At which share of Li replaced by Ag does the volume per atom of LiCl (rock salt) come to 16.186 Å³, within 0.200 Å³? This is determined with PBEsol in VASP. No settings other than 0, 25, 50, 75 and 100 % were considered in the runs.

The first calculation, at 100 %, results in 20.172 Å³. Since the value at the extreme setting was already too high, the search is limited to the settings on one side. 75 % is tried next and gives 19.702 Å³. Since the last step fell short, the setting is moved further in the same direction, to 50 %. This yields 19.035 Å³. The direction was correct, though the target was not yet reached. At 25 %, further along, 18.016 Å³ is obtained. The change was in the right direction but too small. A run further on, at 0 %, gives 16.201 Å³. With this, the tolerance is satisfied. In total, five runs were made.